A Debye temperature of 537.15 K, within 20.00 K, is the target for a search among 13 crystals of space group R-3m. Each candidate is calculated in turn with LDA in CP2K.

For every candidate, the mean atomic mass is available in advance, as listed here.

| candidate | mean atomic mass (u) |
|---|---|
| Hg2SeS | 128.1 |
| GaAlN2 | 31.2 |
| ZnGeSe2 | 74.0 |
| Pb2TeS | 143.5 |
| Ge2TeS | 76.2 |
| CdSnAs2 | 95.2 |
| YInN2 | 57.9 |
| Pb2SeS | 131.4 |
| SiGe | 50.4 |
| TiSn3S8 | 55.0 |
| KScTe2 | 84.8 |
| Al3GaH12 | 10.2 |
| NiO | 37.3 |

A trend is known from earlier results for crystals of space group R-3m: a higher mean atomic mass mostly goes with a lower Debye temperature. It is applied here to guide the choice. For TiSn3S8, the first candidate, a Debye temperature of 308.51 K is obtained. As the last value lies below the target, Al3GaH12, with a lower mean atomic mass of 10.2 u, follows. It yields 679.34 K. The last two results, joined by a straight line, point to a mean atomic mass of about 27.4 u. The candidate GaAlN2, with 31.2 u, lies closest and gives 901.85 K. Contrary to the rule of thumb, the value for GaAlN2 lies further from the target. The mean atomic mass is therefore not the only factor, and the search goes on. A higher mean atomic mass is sought because the last value is too high. The candidate SiGe (50.4 u) is taken and gives 467.55 K. A straight line through the last two results puts the target at a mean atomic mass of about 47.3 u. Of the remaining candidates, NiO comes nearest (37.3 u) and gives 528.01 K. This is the crystal that was looked for. The search is concluded after five runs.